# Finding the strain along [001] under uniaxial stress that gives MnSiN2 (P3m1) a target density

We look for the strain along [001] under uniaxial stress at which MnSiN2 (P3m1) has a density of 5.00 g/cm³, within 0.01 g/cm³, and run PBEsol calculations in VASP to find it. The data set contains runs at -4.5, -3, -1.5 and 0 % only.

The search begins at 0 %, which gives 4.87 g/cm³.

So far the result is too low. Because stretching a crystal usually lowers its density, the next run uses -1.5 % and obtains 4.92 g/cm³.

Drawing a straight line through the last two results, we expect the target at about -3.9 %. The run at -4.5 %, the nearest option, yields 4.99 g/cm³.

This lies within the tolerance, so the search stops.

The table below gives each run in the sequence in which it took place.

| strain (%) | density (g/cm³) |
|---|---|
| 0 | 4.87 |
| -1.5 | 4.92 |
| -4.5 | 4.99 |